Candidates from 12 crystals of three elements are calculated one by one with PBE in Quantum ESPRESSO until one has a band gap of 4.0 eV within 0.2 eV. The structures had been relaxed with PBEsol before these calculations.

Known values of mean atomic mass for the candidates are given below.

```
candidate          mean atomic mass (u)
Na2SiO3 (Cmc2_1)                     20
Ta2CN (P4/mmm)                       97
Y2NiO4 (I4/mmm)                      43
MgSO4 (Cmcm)                         20
ZrSO (P2_13)                         46
CaMnBi2 (P4/nmm)                    128
MgGeO3 (Cm)                          29
Si2SnO6 (C222)                       30
AlPO4 (P3_121)                       20
Cd4SeS3 (Pm)                         78
LaCuSi (P6_3/mmc)                    77
K2SiO3 (Cmc2_1)                      26
```

Since earlier results for crystals of three elements show that a higher mean atomic mass mostly goes with a smaller band gap, the choice follows this trend. We start with MgSO4, whose band gap comes out as 5.8 eV. Too high. The next candidate has a higher mean atomic mass: ZrSO, at 46 u, gives 2.5 eV. A straight line through the last two results puts the target at a mean atomic mass of about 34 u. Of those left, Si2SnO6 (30 u) comes nearest and gives 3.4 eV. This is too low, so a crystal with a lower mean atomic mass follows: K2SiO3 (26 u), which gives 4.0 eV. This result is within tolerance of the target, so this is the crystal sought.